The search described here concerns the thickness of a film with (100) faces at which the mean nearest-neighbour distance of TiSi (Pnma) attains 2.459 Å, allowing a deviation of 0.001 Å. It relies on calculations with PET-OMat-S, run in UPET. Results can be obtained at 6.5, 9.7, 12.9 and 16.1 Å, and at no other settings.

The search begins at 16.1 Å, where the result is 2.477 Å. Because the initial run employed an extreme setting and its result exceeded the target, the search can continue in one direction only. The setting 9.7 Å is taken next and yields 2.471 Å. The last step went in the right direction but not far enough. The next run is therefore made at 6.5 Å, further along, and gives 2.459 Å. This agrees with the target within the tolerance, so no further calculation is required.